**Following the volume per atom of Na3Ag3I2O2 (P-4m2) as the biaxial strain in the (001) plane changes, up to the target value**

We want the biaxial strain in the (001) plane at which Na3Ag3I2O2 (P-4m2) has a volume per atom of 19.54 Å³, give or take 0.04 Å³. To find it we run PBEsol calculations with VASP. Now, runs can be done at -2, -1, 0, +1 and +2 %, but not at any other setting.

We start at 0 %, which gives 19.32 Å³. The value so far is too low, and since stretching a crystal usually gives it more volume, the next setting to try is +1 %, which gives 19.52 Å³. This lands close enough to 19.54 Å³, so we are done after two runs.